**Search over strain along [010] under uniaxial stress for a target volume per atom of Al8In2Sb5P5 (Cm)**

The target was a volume per atom of 26.69 Å³, within 0.03 Å³, for Al8In2Sb5P5 (Cm), to be reached by choosing the strain along [010] under uniaxial stress. The calculations were done with PBE in VASP. No runs were possible at settings other than 0, +1.5, +3 and +4.5 %.

At 0 %, the first result was 26.15 Å³.

The last value was too low. The next setting, +3 %, was taken from the side indicated by the fact that stretching a crystal usually gives it more volume, and the run gave 26.52 Å³.

The straight line through the two latest points met the target at about +4.4 %. At +4.5 %, the nearest available setting, the result was 26.69 Å³.

That value was close enough to 26.69 Å³, and the search stopped there, having taken three runs.